Screening crystals that contain silicon for a target Debye temperature

Candidates: 10 crystals that contain silicon. Target Debye temperature 430.33 K ± 10.00 K. One calculation per candidate, SevenNet-l3i5, SevenNet.

Earlier calculations give the following volume per atom for the candidates.

```
candidate             volume per atom (Å³)
Si2CSO (Cc)                         16.425
WMoSi4 (Cmmm)                       13.625
CdSiN2 (P3m1)                       12.337
Mg5ZnSi2O10 (C2/m)                  10.795
Cd2Si2SbAs3 (C2)                    26.327
Sr3Si2P4 (C2/c)                     25.219
Cr3Si (Fm-3m)                       11.633
VRuSi (half-Heusler)                15.327
TiSiO4 (I4_1md)                      9.341
Hf2CoNi3Si4 (C222)                  13.587
```

Previous results for crystals that contain silicon: larger volume per atom, mostly lower Debye temperature. Used to order the candidates. Start with VRuSi: 359.58 K. This is too low, so the next candidate has a smaller volume per atom: Hf2CoNi3Si4, with 13.587 Å³. It gives 352.44 K. Hf2CoNi3Si4 moved the result away from the target, against the rule of thumb. Volume per atom does not decide alone. Search continues. To bring the result up, Cr3Si is calculated next, with a smaller volume per atom of 11.633 Å³. It gives 430.01 K. This crystal fits. No further candidates checked.